There are 11 candidates, all of them films that contain bromine. We want one with an electron affinity of 2.34 eV, accurate to 0.10 eV. The calculations use HSE06@PBE, run in GPAW. The crystal structures were relaxed beforehand with PBEsol.

Earlier calculations give the band gap of each candidate. The table below lists these values.

```
candidate           crystal structure                    film  band gap (eV)
Li4BrCl3(010)                    C2/m                   9.1 Å          5.876
CdSbS2Br(010)                    C2/m                   7.8 Å          2.665
RbInBr4(010)                   P2_1/c                   7.2 Å          3.811
Zr3Si3Br2N6F4(010)                  –  7 Å, Br at the surface          4.291
CsRbSiI5Br(010)                  Imm2                   4.0 Å          1.853
CsBiBrF5(11-20)                     –  8 Å, Br at the surface          3.118
CsBrF(110)                     I4/mmm                   6.1 Å          4.001
Cs2SnI4Br2(110)                  Imm2                   6.6 Å          1.588
Cs3I2Br(110)                   P4/mmm                  12.5 Å          4.590
LiAlBr4(100)                     Cmmm                  16.8 Å          1.986
In2PBr(100)                    Pmn2_1                   8.3 Å          0.992
```

Earlier results give us a guide for films that contain bromine. In them, the band gap and the electron affinity mostly move in opposite directions. So a larger band gap points to a smaller electron affinity.

A first calculation for LiAlBr4(100) yields an electron affinity of 4.98 eV. Too high. Next comes Cs3I2Br(110), with a larger band gap of 4.590 eV. It yields 1.15 eV. A straight line through the last two results puts the target at a band gap of about 3.781 eV. Of the remaining crystals, RbInBr4(010) comes nearest, with 3.811 eV. It gives 3.50 eV. The linear estimate gives a band gap of 4.196 eV. The best match left is Zr3Si3Br2N6F4(010), at 4.291 eV. The calculation gives 2.34 eV. This lies within the tolerance. The search therefore stops at this crystal.